Let's find, for Ag2AuSn (P3m1), the biaxial strain in the (0001) plane at which the mean nearest-neighbour distance is 2.8730 Å, allowing 0.0009 Å either way. The calculations are done with PBEsol in VASP 6.6.1. Before guessing, remember that the setting can only be 0, +0.5, +1 and +1.5 %, because those are the runs we are able to do.

The first run, at +1 %, gives 2.8709 Å.

That's too low, and from one run we can't tell which way to move, so the next run is at +0.5 %. It gives 2.8754 Å. Here the target, 2.8730 Å, is bracketed by +0.5 % and +1 %, and there is nothing available in between. Neither result is close enough. +1 % comes nearest, at 2.8709 Å. Interpolating linearly, the target would sit at roughly +0.77 %.